## Finding the biaxial strain in the (010) plane that gives Y2SiGeO7 (Cm) a chosen minimum direct gap

The aim here is to find the biaxial strain in the (010) plane at which the minimum direct gap of Y2SiGeO7 (Cm) reaches 4.89 eV, to within 0.01 eV. This was done with calculations using LAK in VASP. All structures had first been relaxed with PBE, and these relaxed structures were then used for the calculations. It should be said that runs could only be carried out at -1.5, -0.75, 0, +0.75 and +1.5 %, and no intermediate settings were considered.

At 0 %, the first calculation gives 4.97 eV.

Since this is too high and a single run gives no direction, a second run followed at +1.5 %, giving 4.89 eV.

The result is within the tolerance of the target, so the search finished after two runs.